## Finding the strain along [001] under uniaxial stress that gives Ta2Nb4AsP5 (Imm2) a target mean nearest-neighbour distance

For Ta2Nb4AsP5 (Imm2), we search for the strain along [001] under uniaxial stress that gives a mean nearest-neighbour distance of 2.536 Å within 0.001 Å, using PET-MAD-S 1.6+D3(BJ) in UPET. For this question, the data set offers runs at 0, +1, +2 and +3 % and nowhere else.

A first run at 0 % returns 2.526 Å. The value so far is too low. Since stretching a crystal usually moves its atoms apart, the search moves to +1 %, which gives 2.530 Å. The result approaches the target but stops short, so we push on to +2 % and get 2.534 Å. That step points the right way but falls short, so we go further, to +3 %, which yields 2.536 Å. With this result inside the tolerance, the search is complete.

The table below gives each run in the sequence in which it took place.

| strain (%) | mean nearest-neighbour distance (Å) |
|---|---|
| 0 | 2.526 |
| 1 | 2.530 |
| 2 | 2.534 |
| 3 | 2.536 |